Calculations with PBEsol in GPAW are used to determine the pressure at which LuAuSn (P6_3mc) has a volume per atom of 21.1 Å³, within 0.1 Å³. Calculations are available only at 0, 1.5, 3, 4.5 and 6 GPa, so the question can be answered only for these settings.

For the first run, at 0 GPa, the value obtained is 22.1 Å³. As the result is too high and pressure lowers the volume per atom, the search moves to 1.5 GPa. That run gives 21.7 Å³. The direction of the last step was correct, but the target was not reached. Continuing to 3 GPa gives 21.4 Å³. From a straight line through the latest two points, the target is expected at about 4.5 GPa. The next run therefore uses 4.5 GPa, the closest available setting, and yields 21.1 Å³. The result is close enough to the target value of 21.1 Å³, so the search ends after four runs.

All calculations made in the course of the search appear in the following table, in chronological order.

| pressure (GPa) | volume per atom (Å³) |
|---|---|
| 0 | 22.1 |
| 1.5 | 21.7 |
| 3 | 21.4 |
| 4.5 | 21.1 |